GaIn2AsP2 (P3m1): solving for the biaxial strain in the (10-10) plane at a given mean nearest-neighbour distance

We want the biaxial strain in the (10-10) plane at which GaIn2AsP2 (P3m1) has a mean nearest-neighbour distance of 2.506 Å, to within 0.001 Å. The runs use PET-OMAD-S in UPET 0.3.1. The available settings are 0, +1, +2 and +3 %. There are no runs at any other setting.

At +3 %, the result is 2.513 Å. The value so far is too high. Since stretching a crystal usually moves its atoms apart, the next setting to try is +2 %, on the side that this points to. It gives 2.506 Å. This lies within the tolerance of the target, and the search is done.